Which of 9 crystals of the WC type has a longitudinal speed of sound of 6.8 km/s, to within 0.2 km/s? Calculations with PET-MAD-S 1.6 in UPET, one candidate at a time, answer this. Below, each candidate is listed with its known mean atomic mass.

```
candidate  mean atomic mass (u)
NbN                        53.5
AuPt                      196.0
LuMg                       99.6
MoN                        55.0
CuIr                      127.9
WN                         98.9
CrN                        33.0
AlAg                       67.4
SrLa                      113.3
```

In earlier work on crystals of the WC type, the longitudinal speed of sound has generally been lower where the mean atomic mass is higher, so we pick candidates with that in mind. We start with AlAg, which gives 4.4 km/s. The result is too low. Choosing a lower mean atomic mass, we take NbN, whose mean atomic mass is 53.5 u, and get 8.0 km/s. From a straight line through the last two results, the mean atomic mass we want is about 58.1 u. The nearest remaining candidate is MoN (55.0 u), giving 6.8 km/s. This crystal is the one sought, which ends the search after three runs.